Which of 11 films with (100) faces has an ionisation energy of 5.23 eV, within 0.10 eV? We calculate the ionisation energy with LDA in SIESTA 5.4.2, one candidate at a time. The geometry of each crystal comes from an earlier relaxation with PBE, a separate method. The table below lists the band gap of each candidate, taken from earlier calculations.

| candidate | crystal structure | film | band gap (eV) |
|---|---|---|---|
| Ag2S(100) | Cmcm | 9.2 Å | 1.9 |
| GaAlAs2(100) | P-4m2 | 6.1 Å | 0.3 |
| SnSiO4(100) | P-42_1m | 9.1 Å | 1.6 |
| ZrO2(100) | Pca2_1 | 8.0 Å | 3.5 |
| GaIn2N3(100) | Cmc2_1 | 15.6 Å | 0.5 |
| In5Sb2As3(100) | Imm2 | 9.0 Å | 0.7 |
| Si2Sn(100) | I-4m2 | 6.2 Å, H-capped | 0.9 |
| HfO2(100) | Pca2_1 | 10.6 Å | 3.9 |
| Al2GaAs3(100) | Imm2 | 6.1 Å | 0.3 |
| CdSiO3(100) | C2/m | 6.7 Å | 2.2 |
| CaZrO3(100) | Pnma | 5.8 Å | 3.7 |

Among films with (100) faces, earlier results show that the ionisation energy is mostly higher when the band gap is larger. This guides our choice of candidate. The first candidate is GaIn2N3(100), and its ionisation energy comes out as 5.44 eV. To bring the value down toward the target, we try GaAlAs2(100), with a smaller band gap of 0.3 eV. The result is 5.29 eV. This lies within the tolerance, so the search ends with this crystal.